The question here is at which strain along [100] under uniaxial stress the volume per atom of H5C9SClO (P-1) reaches 10.754 Å³, within 0.010 Å³. We answer it with rVV10 calculations in the unnamed code. The settings we can run are -3.6, -2.4, -1.2 and 0 %, and those are the only ones available to us.

Starting at -1.2 %, we get 10.881 Å³.

Here the physics tells us where to go: stretching a crystal usually gives it more volume. Our value is too high, so we step to -3.6 % and get 10.752 Å³. That is within the tolerance, and the search stops after two runs.